The question here is at which thickness of a film with (11-20) faces the mean nearest-neighbour distance of ZrHf2CN (R3m) reaches 2.159 Å, within 0.002 Å. I answered it with SevenNet-0 calculations in SevenNet. Only a fixed set of settings could be run, namely 4.9, 6.5, 8.1 and 9.7 Å.

At 6.5 Å, the first calculation yielded 2.122 Å. Too low a value and no indication of direction led to a second run, at 8.1 Å, which yielded 2.152 Å. Going further in the same direction, to 9.7 Å, gave 2.159 Å. The target is met at 9.7 Å, with 2.159 Å.